Target: a volume per atom of 11.00 Å³ for GaAlN2 (Cm), within 0.01 Å³. To get there, the strain along [010] under uniaxial stress is changed and each run is calculated in MACE with MACE-MPA-0+D3(BJ). Calculations are limited to -0.5, 0, +0.5 and +1 %.

First run at 0 %: 10.94 Å³. Current value too low. As stretching a crystal usually gives it more volume, +0.5 % is the setting to try now. It gives 10.97 Å³.

Drawing a straight line through the two latest results points to roughly +1.00 %. At +1 %, the nearest setting, the value is 11.00 Å³. That is within the tolerance of the target, so the search stops here.